To determine at which biaxial strain in the (110) plane the minimum direct gap of BaTiO3 (cubic perovskite) comes to 1.743 eV (within 0.020 eV), we performed a series of PBE calculations with GPAW. The crystal structures used in these calculations had previously been relaxed at the PBEsol level. Runs can be carried out only at -4.5, -3, -1.5 and 0 %, with no intermediate settings.

At 0 %, the initial run returns 1.946 eV. With the first run placed at one end of the range of settings and its result too high, all remaining candidates lie on a single side. Among them, −3 % comes next, and it gives 1.741 eV. The target is met at −3 %, where we obtain 1.741 eV, after a total of two runs.